We now ask which of 14 crystals of space group Fm-3m has a density of 2.28 g/cm³, within 0.40 g/cm³, calculating the density for one candidate at a time with LDA in VASP 6.6.1. We already know the mean atomic mass of all the candidates, and it is given in the following table.

```
candidate,mean atomic mass (u)
Cs2AgBiBr6,106
Pt3Ir,194
Ba3Sr,125
Tc3Ge,91
Tc3Sn,102
Sr3Mg,72
TlCuF6,48
Pd3Sb,110
MgSc3,40
Rb3Ba,98
GaSb3,109
Cs2AgSbBr6,97
K3Ba,64
CaMg3,28
```

Within crystals of space group Fm-3m, earlier results show that a higher density is mostly found together with a higher mean atomic mass, and we let this guide the choice.

1. The first candidate is Tc3Sn, and the calculation gives a density of 11.28 g/cm³.
2. This is too high, so a crystal with a lower mean atomic mass is chosen next: MgSc3, with a mean atomic mass of 40 u. It gives 2.99 g/cm³.
3. By a linear estimate from the last two results, the target should lie at a mean atomic mass of about 35 u. The candidate left that comes nearest is CaMg3, with 28 u, and its result is 1.95 g/cm³.

This crystal thus meets the target of 2.28 g/cm³ within the tolerance, and the search is complete after three runs.